There are 8 crystals that contain aluminium to choose from. We want one with a minimum direct gap of 1.006 eV, give or take 0.080 eV. Each candidate is calculated in turn with PW91 in SIESTA. The crystal structures were relaxed beforehand with a different method, PBEsol. For each candidate, the table shows its known mean atomic mass.

\begin{tabular}{lrr}
\hline
candidate & structure & mean atomic mass (u) \\
\hline
Al2GaInO6 & R3 & 33.45 \\
LaYAl2O6 & P4/mmm & 37.78 \\
Sc2AlInN4 & R3m & 35.97 \\
Al5SbAs2P2 & I-4m2 & 46.85 \\
Sc2AlGaO6 & R3 & 28.26 \\
GaAlN2 & P2/m & 31.18 \\
ScZnAlO4 & R3m & 28.76 \\
BaZrAl2O6 & P4/mmm & 37.85 \\
\hline
\end{tabular}

Earlier results for crystals that contain aluminium show a pattern. Those with a higher mean atomic mass mostly have a smaller minimum direct gap. This guides the choice of the next candidate.

1. For BaZrAl2O6, the first candidate, the minimum direct gap is 2.127 eV.
2. To bring the value down, we need a higher mean atomic mass. Al5SbAs2P2 has 46.85 u and gives 1.035 eV.

This is the crystal the search was looking for.